## Screening crystals that contain copper by shortest interatomic distance

Among 10 crystals that contain copper, we look for one with a shortest interatomic distance of 2.42 Å, to within 0.03 Å. Each candidate is calculated in turn, with PBE in the unnamed plane-wave code.

The table below gives the mean atomic mass of each candidate, which is known beforehand.

| candidate | structure | mean atomic mass (u) |
|---|---|---|
| Cu2ZnSnS4 | I-4 | 55 |
| LuCuSe2 | R-3m | 99 |
| GaCuSe2 | chalcopyrite | 73 |
| Cu3Au | Cu3Au type | 97 |
| CuCrO2 | R-3m | 37 |
| ZnCu2GeS4 | I-4 | 49 |
| Cu3N | Pm-3m | 51 |
| CuAu | P4/mmm | 130 |
| Al2Cu | I4/mcm | 39 |
| CuCl | zinc blende | 49 |

Earlier results give a guide for crystals that contain copper: when the mean atomic mass is higher, the shortest interatomic distance is mostly larger as well.

1. Starting with Cu3Au, we get 2.67 Å.
2. Since the result is above the target, we pick GaCuSe2, with a lower mean atomic mass of 73 u. Result: 2.43 Å.

That matches 2.42 Å within the tolerance, so this crystal is our answer.